Using PBE+D3(BJ) in CP2K, we compute the formation energy of 11 crystals that contain oxygen one by one until a candidate reaches -2.310 eV/atom within 0.050 eV/atom.

We list the volume per atom of all candidates, taken from earlier calculations, in the table below.

\begin{tabular}{lr}
\hline
candidate & volume per atom (Å³) \\
\hline
AlGaO3 (R-3) & 9.28 \\
Mg4CdO5 (I4/m) & 10.51 \\
LaAgSO (P4/nmm) & 18.44 \\
SiO2 (P6\_422) & 13.79 \\
Sr3PbO (Pm-3m) & 27.83 \\
CaCuSnO4 (I4mm) & 12.15 \\
Li2HClO (Pnma) & 14.56 \\
AlBiO3 (R3c) & 11.16 \\
Ba2CaPbO (P4/mmm) & 30.36 \\
Ge2N2O (Imm2) & 13.80 \\
Al2O3 (R-3c) & 8.60 \\
\hline
\end{tabular}

We select candidates using earlier results for crystals that contain oxygen, in which a larger volume per atom mostly accompanies a higher formation energy.

For CaCuSnO4, the first candidate, the calculation gives -1.535 eV/atom. A smaller volume per atom should lower the result, so we calculate Al2O3, with 8.60 Å³, and find -3.089 eV/atom. A linear estimate from the last two results places the target near a volume per atom of 10.38 Å³. The nearest remaining candidate, Mg4CdO5 with 10.51 Å³, yields -2.343 eV/atom. The crystal thus meets the target of -2.310 eV/atom, and no further candidate is needed.